What we want is the share of Ga replaced by Al at which Ga4SbAs2P (Cm) has a formation energy of -0.285 eV/atom, give or take 0.003 eV/atom. To find it, we run PBEsol calculations in the unnamed code. The runs available to us cover 0, 25, 50, 75 and 100 %, and nothing in between.

Starting with 0 %, the result is -0.254 eV/atom. Look at where we started: an end of the range, and the value was already too high. Only one direction is left, so we go to 50 %, which gives -0.294 eV/atom. Since 0 % and 50 % fall on opposite sides of the target, 25 %, which sits between them, is next. It gives -0.286 eV/atom. Close enough to -0.285 eV/atom, and the search ends after three runs. If we interpolate between the runs, we'd hit exactly -0.285 eV/atom at roughly 24.2 %.